## Search for the biaxial strain in its plane that gives TaS2 (single layer) the wanted minimum optical phonon frequency

Using UPET with PET-OMat-S, a series of runs for TaS2 (single layer) was made to locate the biaxial strain in its plane that gives a minimum optical phonon frequency of 186.2 cm⁻¹ to within 0.5 cm⁻¹. Only the settings 0, +0.75, +1.5 and +3 % were accessible in the calculations.

A value of 196.8 cm⁻¹ is obtained in the first run, at 0 %.

The first run was made at one end of the available range, and its result was too high. Only settings on one side of it therefore remain, and the next run uses +1.5 %, which gives 191.3 cm⁻¹.

Joining the last two runs by a straight line gives an estimate of about +2.89 %, and the closest setting that can be used, +3 %, gives 186.5 cm⁻¹.

The result meets the target of 186.2 cm⁻¹ within the tolerance, which ends the search.